Search for a target formation energy among crystals that contain yttrium

Among 11 crystals that contain yttrium, a crystal with a formation energy of -1.2905 eV/atom, within 0.1000 eV/atom, is sought. Candidates are calculated one after another with SevenNet-l3i5, using SevenNet. Values of mean atomic mass, already available for each candidate, are as follows.

| candidate | structure | mean atomic mass (u) |
|---|---|---|
| Cs2YAgF6 | Fm-3m | 57.66 |
| YScBi2O6 | P3m1 | 64.78 |
| NaYZr2O6 | Pmm2 | 39.03 |
| YSc2InN4 | I-4m2 | 43.71 |
| LuYIr6C4 | P6/mmm | 122.10 |
| YTaSe4 | C2/c | 97.62 |
| LaLuY2O6 | P3m1 | 58.77 |
| LaLu2YO6 | Pm | 67.38 |
| LaYAl2Se6 | R32 | 75.56 |
| Y2AuO4 | I4/mmm | 62.68 |
| YTiTa2O8 | C2 | 52.22 |

In earlier results for crystals that contain yttrium, the formation energies and mean atomic masses mostly rise together: a higher mean atomic mass goes with a higher formation energy. The search draws on this.

For LaLu2YO6, the first candidate, the result is -3.5089 eV/atom. This is below the target, so a crystal with a higher mean atomic mass is taken next. The choice is LuYIr6C4, whose mean atomic mass is 122.10 u, and it gives 0.1053 eV/atom. A straight line through the last two results puts the target at a mean atomic mass of about 100.97 u. Of the remaining candidates, YTaSe4 comes closest (97.62 u), and it gives -1.0944 eV/atom. This is above the target, so a crystal with a lower mean atomic mass is taken next. The choice is LaYAl2Se6, whose mean atomic mass is 75.56 u, and it gives -1.2329 eV/atom. This satisfies the tolerance, so the crystal is the one sought. The search required four runs in total.